Goal: find which of 10 crystals of space group I4_1/amd comes to a maximum zone-centre phonon frequency without LO shift of 633 cm⁻¹, within 20 cm⁻¹. I ran PBEsol in Quantum ESPRESSO 7.5, one candidate after another. For each candidate, the mean nearest-neighbour distance from earlier calculations is as follows.

| candidate | mean nearest-neighbour distance (Å) |
|---|---|
| ScPO4 | 1.647 |
| YAsO4 | 1.813 |
| LiAlO2 | 1.901 |
| LiInO2 | 2.168 |
| YAlN2 | 2.041 |
| YPO4 | 1.675 |
| CrCdO4 | 1.748 |
| NaScO2 | 2.108 |
| YInN2 | 2.297 |
| LiGaO2 | 1.970 |

For crystals of space group I4_1/amd, earlier results point to a pattern: a larger mean nearest-neighbour distance usually comes with a lower maximum zone-centre phonon frequency without LO shift. That is what I went by here. The search starts at ScPO4, whose maximum zone-centre phonon frequency without LO shift is 1063 cm⁻¹. Above the target, so I went to a larger mean nearest-neighbour distance. YAlN2 (2.041 Å) gives 634 cm⁻¹. This crystal is the match, and the search is finished after two runs.